Among 12 crystals of space group Cmm2, we searched for one with a density of 4.2 g/cm³, within 0.1 g/cm³, calculating one candidate at a time with tblite 0.8.0 at the GFN1-xTB level.

The mean atomic mass of each candidate, which was already known, is listed in the following table.

| candidate | mean atomic mass (u) |
|---|---|
| In4As3P | 89 |
| Si5Sn3 | 62 |
| Si7Sn | 39 |
| B7SbN8 | 19 |
| Si3Ge2C3 | 33 |
| Al2In2AsP3 | 56 |
| Si7Ge | 34 |
| Si3Ge2PbC2 | 58 |
| Si5GeSn2 | 56 |
| Si3Ge2SnC2 | 47 |
| B2AsN | 28 |
| Si5Ge3 | 45 |

Earlier results for crystals of space group Cmm2 show that those with a higher mean atomic mass mostly have a higher density. This guides the choice among the candidates.

We began with B7SbN8, whose density comes out as 3.7 g/cm³.

With the result below the target, we turned to B2AsN, whose mean atomic mass of 28 u is higher, and found 3.4 g/cm³.

The value for B2AsN departs further from the target, against the expected trend, so the mean atomic mass is evidently not the only factor. Being too low, this led us to a candidate with a higher mean atomic mass, namely Si5Ge3 (45 u), for which the calculation gives 3.3 g/cm³.

Contrary to the rule of thumb, the result for Si5Ge3 moved away from the target, which shows that the mean atomic mass alone does not determine the outcome. As the result is too low, Si5Sn3 was taken next because of its higher mean atomic mass, 62 u, and it gives 4.2 g/cm³.

With this result, the search has found the crystal it was looking for, after four runs.